We want the mean nearest-neighbour distance of Zn2TeS (P3m1) at 2.4103 Å, within 0.0010 Å, and need the pressure that gets us there. Method: PET-OMat-S+D3(BJ), program: UPET. The available settings are limited to 0, 0.5, 1 and 2 GPa, and the answer must be sought among these.

First run at 1 GPa: 2.4002 Å. 0.5 GPa is the next setting to try, since the current value is too low and pressure usually brings the atoms closer together. It comes out at 2.4063 Å. From a straight line through the two latest results, the target should be near 0.17 GPa. At 0 GPa, the closest option, the result is 2.4127 Å. No setting hits the target. 0 GPa and 0.5 GPa are neighbours and their results bracket 2.4103 Å, yet both miss the tolerance. Best of the two is 0 GPa with 2.4127 Å. Interpolating linearly, the target would be reached at about 0.19 GPa.